Screening sheets that contain bromine for a target minimum direct gap

Among 8 sheets that contain bromine, a crystal is sought whose minimum direct gap lies within 0.07 eV of 1.19 eV. The minimum direct gap is obtained candidate by candidate from rev-vdW-DF2 calculations in Quantum ESPRESSO. For each candidate, the mean nearest-neighbour distance has been determined in earlier calculations. These values are as follows.

```
candidate                              form  mean nearest-neighbour distance (Å)
PbIBr                          single layer                                3.124
PbBrF                              2 layers                                2.760
PbBr2      turned 180°, Br over a deeper Br                                3.057
SnPbBr4                        single layer                                3.020
Ge2PBr                         single layer                                2.497
CdBr2               turned 180°, Br over Br                                2.800
GePbPBr                        single layer                                2.642
InBr3                          single layer                                2.713
```

Earlier results for sheets that contain bromine show that those with a larger mean nearest-neighbour distance mostly have a larger minimum direct gap, and this guides the choice of candidates.

1. The first candidate is CdBr2, whose minimum direct gap comes out as 2.96 eV.
2. Since the value exceeds the target, the next candidate was chosen with a smaller mean nearest-neighbour distance. This is Ge2PBr, at 2.497 Å, and the result was 1.21 eV.

This identifies the crystal sought, and no further candidates need to be examined.